Selecting one of the crystals of two elements by its band gap

Goal: among 10 crystals of two elements, find one with a band gap of 5.572 eV within 0.300 eV. The band gap is computed with optB86b-vdW in VASP for one candidate after another. The crystal structures were relaxed beforehand with r2SCAN+D3(BJ).

The table below gives the known mean atomic mass of each candidate.

| candidate | structure | mean atomic mass (u) |
|---|---|---|
| SiF4 | C2/c | 20.82 |
| NbTe2 | C2/m | 116.04 |
| HfS2 | CdI2 type | 80.87 |
| SnBr4 | P2_1/c | 87.67 |
| CF4 | C2/c | 17.60 |
| CuTe | Pmmn | 95.57 |
| SnF4 | C2/c | 38.94 |
| TiTe2 | CdI2 type | 101.02 |
| GeF4 | C2/c | 29.72 |
| As2Te3 | C2/m | 106.53 |

Earlier results for crystals of two elements show that those with a higher mean atomic mass mostly have a smaller band gap. This relation guides the choice among the candidates. For As2Te3, the first candidate, I get 0.427 eV. The value lies below the target, which points to a lower mean atomic mass. The next candidate is SnF4, with 38.94 u, and it yields 2.730 eV. Below the target, so next comes CF4, whose mean atomic mass is lower at 17.60 u. It gives 9.546 eV. A linear estimate from the last two results points to a mean atomic mass near 30.04 u. The closest remaining crystal is GeF4, at 29.72 u, which gives 5.726 eV. This crystal meets the criterion, so I stopped after four runs.